**Finding the biaxial strain in the (10-10) plane that gives Zr5HfN6 (P-6m2) a target volume per atom**

At which biaxial strain in the (10-10) plane does the volume per atom of Zr5HfN6 (P-6m2) reach 11.540 Å³, within 0.030 Å³? Calculations with PBEsol in VASP answer this. Each run must use one of the following settings: -1, 0, +1 and +2 %.

The search starts at 0 % with a result of 11.725 Å³. It is known that stretching a crystal usually gives it more volume. As the value so far is too high, -1 % is chosen next and yields 11.555 Å³. This is within the tolerance, so the search ends.